The task is to find the biaxial strain in the (0001) plane at which the density of TiAlMoC (P-3m1) reaches 5.641 g/cm³, within 0.010 g/cm³, using PBEsol calculations in the unnamed plane-wave code. Only the settings 0, +1, +2 and +3 % were available for the runs.

A first run is made at 0 % and gives 5.714 g/cm³. The value so far is too high. Since stretching a crystal usually lowers its density, the next setting is +1 %, which gives 5.639 g/cm³. This is within the tolerance, and the search ends after two runs.